The search concerns 12 crystals of space group P-6m2 that contain arsenic, of which one with an elastic constant C11 of 130 GPa (within 10 GPa) is wanted. Each elastic constant C11 is calculated separately with PET-OMAD-S in UPET. Values of the formation energy, obtained in earlier calculations, are given for each candidate in the following table.

| candidate | formation energy (eV/atom) |
|---|---|
| KSr2AsI2 | −1.443 |
| Al4AsPS3 | −0.492 |
| Mo2AsP | −0.529 |
| GaIr2As | −0.169 |
| Zn3TlAs2P | −0.016 |
| K2Be2AsP | −0.405 |
| TaWMoAs3 | −0.257 |
| BaAgAs | −0.749 |
| CsSr2AsI2 | −1.450 |
| Mo2AsN | −0.306 |
| MgCdAsCl | −0.665 |
| Pd2BiAs | −0.261 |

It is known from earlier results for crystals of space group P-6m2 that contain arsenic that the elastic constant C11 is mostly higher when the formation energy is higher. The search is directed accordingly. The search starts with BaAgAs, giving 106 GPa. The result falls short of the target, and a candidate with a higher formation energy is therefore chosen, namely MgCdAsCl (−0.665 eV/atom). It yields 71 GPa. For MgCdAsCl, the value departs from the target against expectation. Evidently more than the formation energy matters, and further candidates are calculated. As the value is too low, K2Be2AsP is calculated next, its formation energy being higher at −0.405 eV/atom. The result is 128 GPa. The crystal sought is thus found after three runs.